Screening films with (11-20) faces for a target electron affinity

The task in this entry is to find, among 15 films with (11-20) faces, one whose electron affinity is 2.89 eV within 0.10 eV. Each candidate is calculated separately with revPBE+D3(BJ) in CP2K 2026.2. The structures used here had been relaxed beforehand with PBE, not with the method of the calculations themselves.

The band gap of each candidate is known from earlier calculations and is listed below.

| candidate | crystal structure | film | band gap (eV) |
|---|---|---|---|
| AlB3N4(11-20) | P3m1 | 5.4 Å | 2.471 |
| GaInCu2O4(11-20) | P-3m1 | 8.0 Å | 0.182 |
| InBP2(11-20) | R3m | 7.4 Å | 0.641 |
| Si2GeC(11-20) | R3m | 3.6 Å | 0.874 |
| AlGaO3(11-20) | R-3 | 9.9 Å | 2.218 |
| InAlN2(11-20) | P3m1 | 6.7 Å | 1.204 |
| LaGaO3(11-20) | R-3c | 5.6 Å | 2.934 |
| Ga2SbAs(11-20) | P3m1 | 4.2 Å | 1.605 |
| CsRbI2(11-20) | – | 11 Å, Rb at the surface | 3.582 |
| Al2GaIn2P5(11-20) | R3m | 4.0 Å | 2.162 |
| Cs2RbKI4(11-20) | – | 11 Å, K at the surface | 3.587 |
| CdTe(11-20) | wurtzite | 14.0 Å | 1.407 |
| Cs2RbNaI4(11-20) | – | 11 Å, Na at the surface | 3.551 |
| ZnCdSe2(11-20) | R3m | 4.2 Å | 2.326 |
| Al2AsP(11-20) | R3m | 4.0 Å | 2.188 |

I choose candidates with the help of earlier results for films with (11-20) faces: in these, the band gap and the electron affinity mostly move in opposite directions, so a larger band gap points to a smaller electron affinity. A first calculation, for AlGaO3(11-20), gives an electron affinity of 4.73 eV. Since the result lies above the target, I choose a candidate with a larger band gap. It is Cs2RbKI4(11-20) (3.587 eV), and the result is 1.59 eV. On a straight line through the last two results the target lies at a band gap of about 3.020 eV, so I go to LaGaO3(11-20), which comes nearest among the rest at 2.934 eV. It yields 2.76 eV. Drawing a straight line through the two latest results, I expect the target at a band gap of roughly 2.861 eV. Among those left, AlB3N4(11-20), at 2.471 eV, is nearest, and I obtain 2.88 eV. This is the crystal I was looking for.